The task is to find, among 11 crystals that contain aluminium, a crystal whose formation energy is -0.51 eV/atom, with a tolerance of 0.01 eV/atom. Each candidate is calculated in turn using PET-OMat-S in UPET. Previous calculations provide the mean nearest-neighbour distance of each candidate, and the table below gathers them together.

| candidate | structure | mean nearest-neighbour distance (Å) |
|---|---|---|
| Al4SbP3 | Cm | 2.414 |
| AlSn2 | I4/mmm | 3.028 |
| AlGaPN | Pmm2 | 2.083 |
| SrZrAl8 | C2/m | 2.752 |
| Al2Ga3As5 | R3m | 2.486 |
| Al3GaFe2 | C2 | 2.509 |
| Al5Sb2As2P | Cm | 2.494 |
| Al6CoAu | P-6m2 | 2.485 |
| Al5Ru | R-3c | 2.726 |
| TaAlCoRu | Pmmm | 2.627 |
| LaAl2Sb2 | P-3m1 | 2.884 |

For crystals that contain aluminium, previous results indicate that the formation energy is mostly higher where the mean nearest-neighbour distance is larger. The search makes use of this when choosing the next crystal.

1. First, TaAlCoRu is calculated, giving -0.47 eV/atom.
2. That is too high, so the next candidate is a crystal with a smaller mean nearest-neighbour distance: Al3GaFe2, whose mean nearest-neighbour distance is 2.509 Å. It gives -0.25 eV/atom.
3. Here the rule of thumb fails, as Al3GaFe2 is further from the target. Since mean nearest-neighbour distance is not all that counts, we proceed with the search. As the result lies above the target, the next choice is Al4SbP3, with a smaller mean nearest-neighbour distance of 2.414 Å. It gives -0.46 eV/atom.
4. The result is above the target. We therefore move to a smaller mean nearest-neighbour distance and take AlGaPN (2.083 Å), which gives -0.51 eV/atom.

Since this agrees with -0.51 eV/atom, the crystal sought has been found, after four runs.